To see where the strain normal to the plane of WMoSe3S (P3m1) comes to 0.481 % within 0.090 %, I varied the biaxial strain in the (0001) plane and calculated each case with GFN1-xTB in tblite 0.8.0. Of all the settings, only -3, -1.5, +1.5 and +3 % are open to me for runs.

My first run, at +3 %, gave -0.883 %. The last result was too low, and since a crystal that is stretched in a plane usually gets thinner across it, +1.5 % was the sensible next setting. That run gave -0.453 %. Following a straight line through the last two results, I expected the target near -1.8 %. So I tried -1.5 %, the nearest setting, and got 0.423 %. Close enough to the target, so I stopped here.

For reference, this table lists every run from above in the order it was made.

```
strain (%)  normal strain (%)
3                      -0.883
1.5                    -0.453
-1.5                    0.423
```